Task: find which of 11 crystals with the rock-salt structure had a volume per atom of 10.538 Å³, within 1.000 Å³. The volume per atom was calculated with PBEsol+SOC in VASP, one candidate at a time. Before the runs, the mean atomic mass of all candidates was available, as follows.

```
candidate,mean atomic mass (u)
SnTe,123.16
CdS,72.23
BaTe,132.47
NaI,74.95
KI,83.00
MnO,35.47
SrO,51.81
RbBr,82.69
LiBr,43.42
BaS,84.70
SrTe,107.61
```

Earlier results for crystals with the rock-salt structure showed that those with a higher mean atomic mass mostly had a larger volume per atom. This guided the choice of candidates. Started with SrTe, which gave 36.186 Å³. Result too high. Moved to a lower mean atomic mass with MnO (35.47 u): 10.971 Å³. Its result lay within the tolerance, so this was the crystal looked for. The search ended after two runs.